Among 13 crystals of three elements, one with a formation energy of -0.513 eV/atom, within 0.100 eV/atom, is sought. Calculations use PBEsol in VASP 6.6.1, one candidate per run. Known mean atomic mass for all candidates:

| candidate | mean atomic mass (u) |
|---|---|
| NiPdSn8 (C222) | 111.5 |
| Ta2W2Mo3 (C2/m) | 145.3 |
| AlTlF4 (C2/c) | 51.2 |
| Ti4ZnAu (C2/m) | 75.6 |
| SrInSn (P6_3/mmc) | 107.0 |
| Al3Fe4Ni (Cmmm) | 45.4 |
| FeNi2W7 (Amm2) | 146.0 |
| SiGe3O8 (P2/m) | 31.2 |
| LiAgO (P4/mmm) | 43.6 |
| TaNbSi2 (P4/mmm) | 82.5 |
| SrNbO3 (Cmcm) | 45.7 |
| Zn5TeS4 (R-3m) | 58.3 |
| Pt2SeS (P4_2) | 125.3 |

The choice of candidate follows a trend seen in earlier results for crystals of three elements. There, a higher mean atomic mass mostly comes with a higher formation energy.

FeNi2W7 is calculated first. Its formation energy is 0.111 eV/atom.

The result is above the target, so the next candidate has a lower mean atomic mass: Pt2SeS, at 125.3 u. It gives -0.328 eV/atom.

Joining the last two results by a straight line gives a mean atomic mass of roughly 116.6 u for the target. The closest candidate left is NiPdSn8, with 111.5 u. It gives -0.231 eV/atom.

Contrary to expectation, the result for NiPdSn8 moved away from the target. This shows that the mean atomic mass does not account for everything. The search continues from here. Since the value exceeds the target, SrInSn is chosen next for its lower mean atomic mass of 107.0 u. Result: -0.552 eV/atom.

This crystal is the one sought. The search is complete.